### The strain along [110] under uniaxial stress at which ScRu (CsCl type) has the wanted density

Which strain along [110] under uniaxial stress puts the density of ScRu (CsCl type) at 7.307 g/cm³, within 0.007 g/cm³? Calculations with PBE in CP2K settle it. Runs are only available at -3, -1.5, 0, +1.5 and +3 %.

The first run, at 0 %, gives 7.339 g/cm³. The value is too high, and since stretching a crystal usually lowers its density, the next run uses +3 %. It gives 7.265 g/cm³.

The last two runs, joined by a straight line, put the target near +1.3 %. The closest available, +1.5 %, gives 7.303 g/cm³. This is within the tolerance, and the search is done.

For reference, here are all the runs in the order they were made.

| strain (%) | density (g/cm³) |
|---|---|
| 0 | 7.339 |
| 3 | 7.265 |
| 1.5 | 7.303 |